Finding the thickness of a film with (110) faces that brings AlN (zinc blende) to a chosen band gap

This search asks which thickness of a film with (110) faces gives AlN (zinc blende) a band gap of 2.534 eV, to within 0.010 eV. Each step is a PBE+D3 calculation in GPAW. We take the structures as relaxed with r2SCAN and do not relax them again. Only the settings 6.2, 9.3, 12.4 and 15.5 Å are available for calculation.

The search opens at 12.4 Å with a result of 2.757 eV. That is too high, and one run does not show which way to go, so we try 9.3 Å. It gives 2.663 eV. We continue in the same direction to 6.2 Å and obtain 2.529 eV. That is within the tolerance, so the search stops here.

Here are all the runs, in the order they were made.

```
thickness (Å)  band gap (eV)
12.4                   2.757
9.3                    2.663
6.2                    2.529
```